**Searching crystals of space group C2/m for a given density**

In this exercise we search among 11 crystals of space group C2/m for one whose density is 17.882 g/cm³ within 0.300 g/cm³. Each candidate is calculated in turn with MACE-MPA-0 in MACE 0.3.16.

Before any calculation, the mean atomic mass of all candidates is known. It is listed below.

```
candidate,mean atomic mass (u)
CuAu3Sn4,141
Cr2FeSe2S2,55
ZrAl5C6,25
YAl4N5,27
TaInN2O,68
Co3Bi2S2,94
CoNi2Pd,71
FePt3,160
BaMg2Hg3O6,74
MnFe2CoNi2Pt2,92
Mg2ZnCd3O6,46
```

Earlier results give a useful hint here. For crystals of space group C2/m, a higher mean atomic mass mostly goes together with a higher density, so we can use the mean atomic mass of each candidate to guide the choice.

1. For CoNi2Pd, our first candidate, the result is 9.599 g/cm³.
2. This is too low, so we turn to a crystal with a higher mean atomic mass: FePt3, whose mean atomic mass is 160 u. It gives 17.779 g/cm³.

This is the crystal we were looking for, and it took two runs to find it.